### Search over the pressure for a target volume per atom in TiIr3 (Cu3Au type)

At which pressure does TiIr3 (Cu3Au type) attain a volume per atom of 13.919 Å³ (tolerance 0.020 Å³)? This is addressed with MS-B86bl calculations performed in VASP. Calculations are available only at the following settings: 0, 2, 4, 6 and 8 GPa.

At 0 GPa, the initial calculation yields 14.114 Å³. The current value is too high. Since pressure lowers the volume per atom, the next run uses 2 GPa and gives 14.029 Å³. The linear estimate is 4.6 GPa. The nearest setting, 4 GPa, is calculated next and gives 13.947 Å³. The step went the right way but fell short. A run further on, at 6 GPa, yields 13.868 Å³. The search ends without a match. Adjacent settings 4 GPa and 6 GPa bracket the target of 13.919 Å³, yet both results fall outside the tolerance. The nearest result is 13.947 Å³, from 4 GPa, and a straight line between the two reaches the target near 4.7 GPa.